Screening crystals of space group P3m1 for a target minimum direct gap

To find a crystal among 13 crystals of space group P3m1 with a minimum direct gap of 3.8 eV, within 0.2 eV, the candidates were calculated one by one with PBE, using Quantum ESPRESSO. For each candidate, the volume per atom from earlier calculations is collected in the table below.

\begin{tabular}{lr}
\hline
candidate & volume per atom (Å³) \\
\hline
Al4GaInSb6 & 31.01 \\
AgSbSe2 & 30.96 \\
Zn3CdTe4 & 31.17 \\
CaLiLaHf3O9 & 14.18 \\
Zn6Te2Se3S & 24.86 \\
Sc2Ga3InN6 & 10.90 \\
Mg3HgSeS3 & 24.89 \\
Al2In4As3P3 & 25.92 \\
AlIn2P3 & 24.42 \\
ZnHgS2 & 23.37 \\
CsRbGeF6 & 18.92 \\
CsRbHfF6 & 19.90 \\
BaLiLaHf3O9 & 14.41 \\
\hline
\end{tabular}

Earlier results for crystals of space group P3m1 showed that those with a larger volume per atom mostly had a smaller minimum direct gap, and this guided the choice of candidates.

First, Zn6Te2Se3S was calculated, with a result of 0.3 eV.

As the result lay below the target, CaLiLaHf3O9 was taken next for its smaller volume per atom of 14.18 Å³, and it gave 3.7 eV.

This crystal met the target within the tolerance, which concluded the search after two runs.